## Finding the biaxial strain in the (0001) plane that gives SiO2 (P3_221) the wanted minimum optical phonon frequency

Goal: find the biaxial strain in the (0001) plane at which the minimum optical phonon frequency of SiO2 (P3_221) is 133.7 cm⁻¹, give or take 1.0 cm⁻¹. The calculations are done with r2SCAN in the unnamed plane-wave code. Runs can only be done at the following settings: -2, -1, 0, +1 and +2 %.

At 0 %, the first calculation gives 129.4 cm⁻¹. The value is too low, but one run does not show the direction. We try +2 % next and get 118.3 cm⁻¹. A linear estimate based on the last two runs lands at about -0.8 %. The run at the nearest setting, -1 %, gives 134.3 cm⁻¹. This is close enough to the target of 133.7 cm⁻¹, which ends the search after three runs.

Here are all the runs described above, in the order we did them:

```
strain (%)  min. optical phonon at Γ (cm⁻¹)
0                                     129.4
2                                     118.3
-1                                    134.3
```